Worked exercise: searching crystals of two elements for a given density

Calculations with PBE in CP2K 2026.2, one candidate at a time, are used to find which of 9 crystals of two elements has a density of 16.33 g/cm³, within 0.40 g/cm³. The following table gives the known mean atomic mass of each candidate.

\begin{tabular}{lrr}
\hline
candidate & structure & mean atomic mass (u) \\
\hline
PtO2 & rutile & 75.69 \\
VPt2 & Immm & 147.03 \\
CdTe & P3\_121 & 120.00 \\
TiW2 & Cmmm & 138.52 \\
NiRu & P4/mmm & 79.88 \\
Si3Ge2 & R-3m & 45.90 \\
TaAl2 & fluorite & 78.30 \\
SiSn5 & P-3m1 & 103.61 \\
NiW2 & fluorite & 142.12 \\
\hline
\end{tabular}

Earlier calculations on crystals of two elements show that the density mostly increases with the mean atomic mass. This rule, which we apply only to crystals of two elements, guides the choice.

Our first choice is NiW2, which gives 14.77 g/cm³.

The result is below the target. The next candidate should have a higher mean atomic mass, so we take VPt2 (147.03 u) and obtain 16.55 g/cm³.

This is the crystal we were looking for, so the search ends after two runs.